The task is to find, among 16 single layers, one with an in-plane Young's modulus of 60.99 N/m, within 4.00 N/m. Candidates are calculated one by one with SevenNet-0 in SevenNet.

Earlier calculations give the mean nearest-neighbour distance of each candidate:

```
candidate,mean nearest-neighbour distance (Å)
ZrPtSn2Te2Se4S2,2.592
MoTe2,2.723
SnBi2Te4,3.120
CdBr2,2.826
VSe2,2.494
Hf2IBrN2,2.419
MoS2,2.417
AlN,1.799
MgCl2,2.471
PtS2,2.406
InBiS3,2.669
NbSeS,2.543
PtTe2,2.710
HfSeS,2.583
YCl3,2.666
MoSe2,2.547
```

Earlier results for single layers show a trend. Those with a larger mean nearest-neighbour distance mostly have a lower in-plane Young's modulus. This guides the choice.

The search begins with HfSeS, whose in-plane Young's modulus is 53.79 N/m. The last result is too low. So a crystal with a smaller mean nearest-neighbour distance is next: NbSeS, with 2.543 Å. It gives 57.36 N/m. The tolerance is met, so this is the crystal we wanted.